**Finding the strain along [0001] under uniaxial stress that gives Si3Ge3N8 (R3) a desired transverse strain**

Suppose we need the transverse strain of Si3Ge3N8 (R3) to be 0.3 %, within 0.1 %. Calculations with PET-MAD-S 1.6 in UPET tell us which strain along [0001] under uniaxial stress achieves this. Calculations are available only at the following settings: -3, -1.5, +1.5 and +3 %.

The first run, at +3 %, gives -0.5 %. The value so far is too low. Since a crystal that is stretched in one direction usually shrinks across it, the next setting to try is -1.5 %, which gives 0.3 %. That is close enough to the target of 0.3 %, and the search stops.